We look for a crystal with a band gap of 0.71 eV, within 0.10 eV, among 11 crystals that contain gallium. Each candidate is calculated separately with PBEsol, using SIESTA. All crystals were first relaxed with r2SCAN, and the calculations were then performed on the relaxed structures. Each candidate's mean atomic mass, which is already available, is given in the table below.

```
candidate       structure  mean atomic mass (u)
AlGa2AsN2            P3m1                  44.9
Al3GaO6                R3                  24.7
AlGa3B2N6              Cm                  28.5
Al2Ga4In2As5N3         Pm                  61.2
GaCdCuO3             P3m1                  48.9
GaFe2Pt             F-43m                  94.1
Y2ScGaN4               Cm                  43.6
YScGaN3              Imm2                  40.9
Nb2GaC           P6_3/mmc                  66.9
YSc2Ga2N5             R3m                  38.8
ZnGa2In2CdO8           Pm                  48.2
```

The search is guided by a trend seen in earlier results for crystals that contain gallium, where a higher mean atomic mass mostly comes with a smaller band gap.

1. We begin with AlGa3B2N6, for which the calculation gives 2.88 eV.
2. To bring the value down toward the target, we move to a higher mean atomic mass with Al2Ga4In2As5N3, whose mean atomic mass is 61.2 u. Its result is 0.00 eV.
3. Joining the last two results with a straight line points to a mean atomic mass of about 53.1 u. Among those still untried, GaCdCuO3 (48.9 u) is nearest, and its result is 0.00 eV.
4. Since the last result is too low, YScGaN3 is chosen next for its lower mean atomic mass of 40.9 u. The calculation gives 0.81 eV.

The result falls within the tolerance, so this crystal is the one sought, found after four runs.